Searching crystals that contain antimony for a chosen band gap

The target is a band gap of 0.362 eV, with a tolerance of 0.060 eV. There are 15 crystals that contain antimony to choose from. We calculate them one at a time, with r2SCAN+D3(BJ) in the unnamed plane-wave code.

Before we start, let us look at what is known. Earlier calculations provide the mean nearest-neighbour distance of each candidate. The table lists them.

```
candidate           mean nearest-neighbour distance (Å)
B6SbP5 (P31m)                                      1.98
BiSbS3 (C2/m)                                      2.54
Sb2S3 (Pnma)                                       2.50
SbBr3O (C2/m)                                      2.40
Sb4Te3S3 (P2/m)                                    2.75
Sb2Se3 (C2/m)                                      2.62
Sb2S3 (C2/m)                                       2.48
BiSbTe3 (C2/m)                                     2.91
AlSbO3 (R3m)                                       1.89
ScTaSb2Cl2 (P2/m)                                  2.63
Bi2Sb4Te9 (Cm)                                     3.04
Sb2Te3 (C2/m)                                      2.85
Bi3SbTe2Se4 (Cm)                                   2.92
Sb2As2Te3S3 (C2/m)                                 2.63
SiSbTe3 (R-3)                                      2.59
```

Earlier results for crystals that contain antimony show a trend. Those with a larger mean nearest-neighbour distance mostly have a smaller band gap. We use this to guide our choice.

The first candidate is BiSbS3. Its band gap comes out as 1.256 eV. The value lies above the target. The next candidate should have a larger mean nearest-neighbour distance. Sb2Te3 has 2.85 Å, and it gives 0.364 eV. Here we have found the crystal we were looking for. No more candidates need checking.